The aim was a density of 5.863 g/cm³ for Ge2As2Te5 (P-3m1), within 0.010 g/cm³, by adjusting the biaxial strain in the (0001) plane. All runs were rVV10 calculations in the unnamed plane-wave code. We can run at -1.2, 0, +1.2 and +2.4 %, but not at anything in between or beyond those.

I started at 0 %, which gave 5.924 g/cm³. Because stretching a crystal usually lowers its density, a value that is too high tells you which side of the range to search. I therefore went to +1.2 % and got 5.856 g/cm³. That falls within the tolerance, so no further runs were needed.